# Searching crystals of space group R3m for a target band gap

There are 11 crystals of space group R3m to choose from. We want one with a band gap of 1.0 eV, give or take 0.1 eV. Each candidate is calculated in turn with HSE06 in the unnamed code. The atom positions and cell shapes come from an earlier relaxation with PBE.

Here are the candidates with their mean atomic mass, which is already known.

| candidate | mean atomic mass (u) |
|---|---|
| Al2Ga3Sb4As | 83 |
| ZnHgTeSe | 118 |
| MgAlInO4 | 33 |
| Li4CuAgP2 | 33 |
| Mg4Si3SnN8 | 26 |
| In4SbAsP2 | 90 |
| GaInSb2 | 107 |
| ZnHgSe2 | 106 |
| Ga5As4P | 68 |
| GaInN2 | 53 |
| KAgO | 54 |

A rule of thumb guides the next pick. In earlier results for crystals of space group R3m, those with a higher mean atomic mass mostly have a smaller band gap.

We start with Li4CuAgP2. The result is 1.5 eV. That is too high. So the next crystal should have a higher mean atomic mass. We pick GaInN2, with 53 u. It gives 1.1 eV. The result is within the tolerance of the target value. This crystal is the answer.